optB88-vdW calculations in SIESTA 5.4.2, one candidate at a time, are used to find which of 13 crystals that contain tantalum has a formation energy of -0.61 eV/atom to within 0.10 eV/atom. Candidates with their known mean atomic mass:

<table>
<tr><th>candidate</th><th>structure</th><th>mean atomic mass (u)</th></tr>
<tr><td>TaMoS4</td><td>R3m</td><td>67.52</td></tr>
<tr><td>K2SrTa2O7</td><td>I4/mmm</td><td>53.31</td></tr>
<tr><td>TaSbBr8</td><td>P2/m</td><td>94.19</td></tr>
<tr><td>TaPbO3</td><td>cubic perovskite</td><td>87.23</td></tr>
<tr><td>TaBi2SbCl2</td><td>P-6m2</td><td>131.93</td></tr>
<tr><td>TaGaNi3Cu3</td><td>Pmmm</td><td>77.17</td></tr>
<tr><td>Ta5WC6</td><td>C2/m</td><td>96.72</td></tr>
<tr><td>Ta5MoC6</td><td>C2/m</td><td>89.40</td></tr>
<tr><td>KTa2AgS6</td><td>Cmmm</td><td>70.12</td></tr>
<tr><td>Na2TaNbO6</td><td>C2</td><td>41.58</td></tr>
<tr><td>Ta3NbW4</td><td>Pmmm</td><td>171.39</td></tr>
<tr><td>TiTaMo2</td><td>P2/m</td><td>105.18</td></tr>
<tr><td>BaNaZrTaO6</td><td>F-43m</td><td>52.85</td></tr>
</table>

In earlier results for crystals that contain tantalum, mean atomic mass and formation energy mostly rise together: a higher mean atomic mass goes with a higher formation energy. The next candidate is chosen on that basis.

Run 1, TaPbO3: -2.46 eV/atom. Below target. Next is TaBi2SbCl2, with a higher mean atomic mass of 131.93 u: -0.24 eV/atom. To bring the value down, TiTaMo2 is chosen for its lower mean atomic mass (105.18 u). Result: -0.10 eV/atom. TiTaMo2 does not follow the trend in mean atomic mass and moves away from the target. Proceeding with the remaining candidates. To bring the value down, Ta5MoC6 is chosen for its lower mean atomic mass (89.40 u). Result: -0.61 eV/atom. This crystal meets the target within the tolerance. The search stops here.